Target: a volume per atom of 23.287 Å³, within 0.500 Å³, among 9 crystals that contain tin. Each candidate is calculated in turn using LDA in SIESTA 5.4.2. The mean atomic mass of each candidate is already known and is listed below.

<table>
<tr><th>candidate</th><th>structure</th><th>mean atomic mass (u)</th></tr>
<tr><td>Sr2ZrSnO6</td><td>C2/m</td><td>48.1</td></tr>
<tr><td>GeSnCO</td><td>P3m1</td><td>54.8</td></tr>
<tr><td>CuAg5Sn6</td><td>P-3m1</td><td>109.6</td></tr>
<tr><td>TaSn2Te6</td><td>P-3m1</td><td>131.6</td></tr>
<tr><td>Ni5AuSn6</td><td>R-3</td><td>100.2</td></tr>
<tr><td>MgSnO2</td><td>P4mm</td><td>43.8</td></tr>
<tr><td>VMoSn2Se8</td><td>P2/m</td><td>84.7</td></tr>
<tr><td>HfSnSe4</td><td>Cmmm</td><td>102.2</td></tr>
<tr><td>Sn2Pb2SeS3</td><td>Cm</td><td>103.4</td></tr>
</table>

Earlier results for crystals that contain tin show that those with a higher mean atomic mass mostly have a larger volume per atom, which guides the choice. The search starts with Ni5AuSn6, which gives 17.299 Å³. Too low, so the search moves to a higher mean atomic mass and takes TaSn2Te6, with 131.6 u. The result is 28.176 Å³. A straight line through the last two results puts the target at a mean atomic mass of about 117.5 u. Of those left, CuAg5Sn6 comes nearest (109.6 u) and gives 21.130 Å³. Search closed without a match. On the results so far and the rule guiding the search, the wanted crystal should have a mean atomic mass between 109.6 u and 131.6 u, but none of the untried candidates falls within that range. The nearest result was that of CuAg5Sn6, at 21.130 Å³.